Here it is shown how one of 15 crystals of space group Cm can be found with a band gap within 0.10 eV of 3.92 eV. Each calculation is made with HSE06@PBE in GPAW 26.7.0 and covers a single candidate. The structures were not relaxed in these calculations. They had already been relaxed with PBEsol.

The table below gives the known mean atomic mass of all candidates.

<table>
<tr><th>candidate</th><th>mean atomic mass (u)</th></tr>
<tr><td>Si9Ge</td><td>32.5</td></tr>
<tr><td>AsP2N5</td><td>25.9</td></tr>
<tr><td>AlIn2B3N6</td><td>31.1</td></tr>
<tr><td>MgZn3O4</td><td>35.6</td></tr>
<tr><td>CdSiO3</td><td>37.7</td></tr>
<tr><td>B8P3N5</td><td>15.6</td></tr>
<tr><td>AlGaAsN</td><td>46.4</td></tr>
<tr><td>Ge5Te2Se2S</td><td>80.8</td></tr>
<tr><td>AlGa3P4</td><td>45.0</td></tr>
<tr><td>Al2In6SbAsP6</td><td>70.3</td></tr>
<tr><td>AlGaIn2AsP3</td><td>61.8</td></tr>
<tr><td>NaLi7O4</td><td>11.3</td></tr>
<tr><td>Al2Ga2AsP3</td><td>45.2</td></tr>
<tr><td>Ge3Sn2Te4Se</td><td>104.5</td></tr>
<tr><td>Ge3Sn3Te3SeS2</td><td>91.7</td></tr>
</table>

Earlier results for crystals of space group Cm show that those with a higher mean atomic mass mostly have a smaller band gap. This is used to guide the choice of the next candidate. The first candidate is Al2In6SbAsP6, for which a band gap of 1.25 eV is obtained. The result lies below the target. For this reason AsP2N5 is taken next, as its mean atomic mass is lower (25.9 u). A value of 3.92 eV is obtained. Since the result is close enough to the target, 3.92 eV, this crystal is taken as the answer.